This section looks for a crystal among 15 crystals of four elements whose minimum direct gap is 1.1 eV, within 0.1 eV. Candidates are calculated one after another with PBEsol in Quantum ESPRESSO 7.5. Listed below is the mean nearest-neighbour distance of the candidates, as found in earlier calculations.

```
candidate    structure  mean nearest-neighbour distance (Å)
Ba3ZrSn2O9       P-3m1                                2.239
MgZnSiO4          Imma                                1.785
ScAl2InN4         R-3m                                2.124
YAl2GaN4         P-42m                                1.971
HfCdB2O6           R-3                                1.545
Y2ScGaN4          R-3m                                2.276
TiSiSn2O8         Cmm2                                1.885
ScInBi2O6          R-3                                2.168
CuAgSb2S4       Pmn2_1                                2.372
Y2AlGaN4           I-4                                2.011
Al2Ga3InAs6       P3m1                                2.464
Y4Sc3GaN8         P2/m                                2.274
SrCaTi2O6         Imm2                                2.021
BeSnSeS           P3m1                                2.361
In2BAsP2          Imm2                                2.188
```

Within crystals of four elements, earlier results point to a smaller minimum direct gap for those with a larger mean nearest-neighbour distance, in most cases. This serves as a guide in the search.

The first candidate is ScInBi2O6, and its minimum direct gap comes out as 2.8 eV. Since the value is above the target, a candidate with a larger mean nearest-neighbour distance is chosen: Al2Ga3InAs6, at 2.464 Å. Its result is 0.2 eV. A straight line through the last two results puts the target at a mean nearest-neighbour distance of about 2.362 Å. Of the remaining candidates, BeSnSeS comes nearest (2.361 Å), and it gives 1.1 eV. This crystal is the one that was looked for, found after three runs.